At which biaxial strain in the (111) plane does the minimum direct gap of BaSnO3 (cubic perovskite) come to 0.804 eV within 0.010 eV? This was determined from a series of PBEsol calculations performed with CP2K. Runs are available at -3, -2, -1 and 0 % and at no other settings.

A calculation at -3 % gives a value of 1.099 eV. Since the first run was made at an extreme setting and the value obtained was too high, the remaining settings all lie on one side. Of these, -1 % is the next, and it gives 0.919 eV. The last two values, joined by a straight line, point to about +0.3 %. Since 0 % is the closest available setting, it was used next and gives 0.806 eV. The target of 0.804 eV is met at 0 %, where the value is 0.806 eV. This required three runs in total.